To find the share of Tl replaced by In that gives CsTlI2 (P-3m1) a volume per atom of 51.75 Å³ within 0.03 Å³, I ran a series of PBE calculations with SIESTA 5.4.2. Only a fixed set of settings could be run, namely 0, 25, 50, 75 and 100 %.

My first calculation was made at 75 % and gave 51.47 Å³. The result lay below the target, and with only one run the direction was unclear. A run at 100 % gave 51.33 Å³. A straight line through the last two runs reaches the target at about 25 %. The nearest available setting is 25 %, and it gave 51.74 Å³. The result meets the target of 51.75 Å³ within the tolerance, which ended the search after three runs.